Exercise: find the pressure for which the lattice parameter c of ZrTiO4 (P-4m2) equals 5.12 Å to within 0.01 Å. We use SevenNet-0, as implemented in SevenNet 0.13.0. The allowed settings are 0, 2, 4, 6 and 8 GPa, and no others.

Step 1: run at 0 GPa. The value is 5.25 Å. We have a value that is too high. It is known that pressure usually shortens the lattice parameters. That points the search toward 4 GPa. With 4 GPa we obtain 5.16 Å. We draw a straight line through the last two results. It meets the target near 5.8 GPa. We run at 6 GPa, the closest setting, and get 5.12 Å. The value matches the target within the tolerance. The search is complete after three runs.